### Searching crystals of space group Pnnm for a target shear modulus

To find which of 12 crystals of space group Pnnm reaches a shear modulus of 17.64 GPa within 2.00 GPa, calculations with PET-OMat-S in UPET are made candidate by candidate.

The table below summarises the formation energy of the candidates, known from earlier calculations.

```
candidate  formation energy (eV/atom)
PtAs2                          -0.486
CoNiSn2                        -0.137
Ag3Pt                          -0.015
IrTe2                          -0.233
Ag2B                            0.756
CrGeTe2                         0.003
Rh2B                           -0.272
NiCuGe2                        -0.090
NiPb2                           0.079
CoNiAs2                        -0.260
NiAg3                           0.167
CuPtGe2                        -0.225
```

Earlier results for crystals of space group Pnnm show that those with a higher formation energy mostly have a lower shear modulus, which guides the choice among these candidates.

For CuPtGe2, the first candidate, the result is 33.53 GPa. Too high a result calls for a higher formation energy, and NiPb2, with 0.079 eV/atom, gives 18.20 GPa. Since this is within the tolerance of the target value, this crystal is the one that was looked for, found after two runs.